Which of 8 films with (10-10) faces has a net spin moment per atom of 1.64 μB, within 0.07 μB? Net spin moment per atom is calculated for one candidate at a time with LDA in FLEUR. Input structures: relaxed with PBE. The table lists the density of states near the Fermi level of every candidate, taken from earlier calculations.

```
candidate       crystal structure                     film  DOS within 0.2 eV of the Fermi level (states/eV per atom)
MnBi(10-10)             NiAs type                   14.9 Å                                                       0.57
Co2Rh(10-10)            CdI2 type                   11.3 Å                                                       1.49
Co(10-10)                P6_3/mmc                    8.6 Å                                                       1.07
Ti3TeS2(10-10)                  –   8 Å, Te at the surface                                                       1.43
Ti9Nb2(10-10)                   –  14 Å, Nb at the surface                                                       1.28
Ti9Ta2(10-10)                   –  14 Å, Ta at the surface                                                       1.24
NiRu3(10-10)                    –   9 Å, Ni at the surface                                                       1.59
CoRu3(10-10)                    –   9 Å, Co at the surface                                                       1.38
```

Earlier results for films with (10-10) faces show that those with a higher density of states near the Fermi level mostly have a smaller net spin moment per atom. This guides the choice of candidates.

The first candidate is Co2Rh(10-10). Its net spin moment per atom is 1.31 μB. The result falls short of the target. The next choice, CoRu3(10-10), has a lower density of states near the Fermi level of 1.38 states/eV per atom and gives 0.39 μB. With CoRu3(10-10), the search moved away from the target, showing that density of states near the Fermi level is not all that counts. Since the value is below the target, Co(10-10) is chosen for its lower density of states near the Fermi level (1.07 states/eV per atom). Result: 1.65 μB. Search complete: this crystal meets 1.64 μB.